### Tuning the volume per atom of MgCd4O5 (Cm) by strain along [010] under uniaxial stress

The volume per atom of MgCd4O5 (Cm) is to reach 15.191 Å³, within 0.004 Å³, by a suitable choice of strain along [010] under uniaxial stress. Calculations with PBEsol in the unnamed plane-wave code find it. Only the settings -1, 0, +1 and +2 % can be used for runs.

At 0 %, the first run gives 15.154 Å³.
With the value too low and given that stretching a crystal usually gives it more volume, the search moves to +1 %. Result: 15.181 Å³.
The last step pointed the right way but stopped short. At +2 %, further on, the result is 15.200 Å³.
No setting meets the tolerance. The target 15.191 Å³ lies between the results for the neighbours +1 % and +2 %, but neither is close enough. The nearer is +2 %, with 15.200 Å³, and a straight line between the two reaches 15.191 Å³ at about +1.5 %.

The following table summarizes every run described above, in order.

```json
[
  {"strain (%)": 0, "volume per atom (Å³)": 15.154},
  {"strain (%)": 1, "volume per atom (Å³)": 15.181},
  {"strain (%)": 2, "volume per atom (Å³)": 15.200}
]
```